**Which of the crystals of space group P3m1 has the wanted volume per atom: work so far**

Using PBE in VASP, we calculate the volume per atom of 10 crystals of space group P3m1 one at a time until we find one at 19.88 Å³, within 0.80 Å³. The candidates and their known mean atomic mass are listed in the table.

```json
[
  {"candidate": "MgZn3Se3S", "mean atomic mass (u)": 61.2},
  {"candidate": "CuAgS2", "mean atomic mass (u)": 58.9},
  {"candidate": "Ga2PtS4", "mean atomic mass (u)": 66.1},
  {"candidate": "Ga3AsN2", "mean atomic mass (u)": 52.0},
  {"candidate": "ZrH5", "mean atomic mass (u)": 16.0},
  {"candidate": "Be2CdTe3", "mean atomic mass (u)": 85.5},
  {"candidate": "Cd2HgTe3", "mean atomic mass (u)": 134.7},
  {"candidate": "InSbTe3", "mean atomic mass (u)": 123.9},
  {"candidate": "Na4BeHg2", "mean atomic mass (u)": 71.7},
  {"candidate": "Ga2SnO4", "mean atomic mass (u)": 46.0}
]
```

A useful guide comes from earlier results for crystals of space group P3m1: where the mean atomic mass is higher, the volume per atom is mostly larger as well. The first candidate is Cd2HgTe3, and its volume per atom comes out as 36.44 Å³. The target lies lower, so we went to a crystal with a lower mean atomic mass: Ga2PtS4, at 66.1 u, which gives 24.27 Å³. A straight line through the last two results puts the target at a mean atomic mass of about 41.4 u. Of the remaining candidates, Ga2SnO4 (46.0 u) comes nearest, and it gives 13.19 Å³. The last two results define a straight line that reaches the target at a mean atomic mass of about 58.1 u. Among those left, CuAgS2 is closest (58.9 u), and its result is 20.12 Å³. With this value inside the tolerance, the search is complete and this crystal is the answer.